For Ru7B3 (P6_3mc), the biaxial strain in the (10-10) plane giving a strain normal to the plane of -1.9 % within 0.2 % is sought by calculation (PBEsol, VASP). Only the following settings are open for runs: -2, -1, +1 and +2 %.

Starting at -2 %, the result is 2.1 %.

So far the value is too high. The next run uses -1 %, chosen because a crystal that is stretched in a plane usually gets thinner across it. It gives 1.0 %.

The last two runs, joined by a straight line, put the target near +1.6 %. At +2 %, the nearest setting, the result is -1.8 %.

That meets the target -1.9 % within tolerance. Search stopped after three runs.